Which of the crystals that contain thallium came closest to the wanted minimum direct gap

Which of 15 crystals that contain thallium had a minimum direct gap of 4.4 eV, within 0.2 eV? To find out, we calculated the minimum direct gap of one candidate at a time, using PBEsol in Quantum ESPRESSO.

For each candidate, the formation energy was available from earlier calculations, and we gathered these values into the table below.

| candidate | formation energy (eV/atom) |
|---|---|
| InTlS2 (R-3m) | -0.56 |
| KAl2TlF8 (Cmmm) | -3.17 |
| Tl2IBr (P4/mmm) | -0.81 |
| NaTlGeF6 (F-43m) | -2.46 |
| Tl2SnCl6 (Fm-3m) | -1.06 |
| Cs2TlBiCl6 (Fm-3m) | -1.48 |
| TlTcO4 (I4_1/a) | -1.38 |
| CsNaYTlCl6 (F-43m) | -1.96 |
| KAl2TlCl8 (Cmmm) | -1.48 |
| KAl2TlH8 (Cmmm) | -0.06 |
| GaTlSe2 (I4/mcm) | -0.53 |
| Tl4Au6S5 (P31m) | -0.15 |
| Rb2TlBiCl6 (Fm-3m) | -1.42 |
| NaTlO2 (R-3m) | -1.13 |
| Cs3TlCl6 (Fm-3m) | -1.54 |

Our choice was guided by earlier results for crystals that contain thallium. In those, a higher formation energy had mostly come with a smaller minimum direct gap.

The search started with NaTlGeF6. The calculation gave 5.2 eV. The result was above the target. We therefore picked CsNaYTlCl6, with a higher formation energy of -1.96 eV/atom, and got 4.3 eV. This crystal met the target of 4.4 eV within the tolerance, so we stopped.